# Matching a target minimum optical phonon frequency within crystals of space group I-4m2

Which of 13 crystals of space group I-4m2 has a minimum optical phonon frequency of 69 cm⁻¹, within 3 cm⁻¹? I calculate the minimum optical phonon frequency with MACE-MPA-0 in MACE, one candidate at a time. Earlier calculations provide the bulk modulus for all candidates, as follows.

| candidate | bulk modulus (GPa) |
|---|---|
| NbAl2Ir | 181.18 |
| CaNiCuP2 | 88.29 |
| In3SbN2 | 67.26 |
| GaIn2Bi2P | 44.07 |
| ScPbSe2I | 36.42 |
| AlGa2AsP2 | 82.13 |
| Zr2TiSiO8 | 194.26 |
| HfTiSiGeO8 | 206.86 |
| In5AsP4 | 65.69 |
| SrTaNiAs2 | 71.34 |
| MgHg4S5 | 49.09 |
| Al4GaAs3P2 | 85.83 |
| LaTaGe2O8 | 170.01 |

In earlier results for crystals of space group I-4m2, the minimum optical phonon frequency was mostly higher when the bulk modulus was higher. This guides the search.

My first run is for Al4GaAs3P2, and the result is 75 cm⁻¹. That is too high, so I take a crystal with a lower bulk modulus next: SrTaNiAs2, whose bulk modulus is 71.34 GPa. It gives 68 cm⁻¹. The result lies within the tolerance, so this crystal is the one sought.